**Which biaxial strain in its plane gives Bi2Te2Se (single layer) the wanted mean nearest-neighbour distance**

At which biaxial strain in its plane does the mean nearest-neighbour distance of Bi2Te2Se (single layer) reach 3.0731 Å, within 0.0010 Å? We answer this with PBE+rVV10L calculations in VASP 6.6.1. Only the settings -0.75, 0, +0.75 and +1.5 % are available for runs.

The first run, at 0 %, gives 3.0668 Å.
The value so far is too low. Since stretching a crystal usually moves its atoms apart, the next run uses +0.75 %. It gives 3.0734 Å.
This meets the target of 3.0731 Å within the tolerance, and the search stops.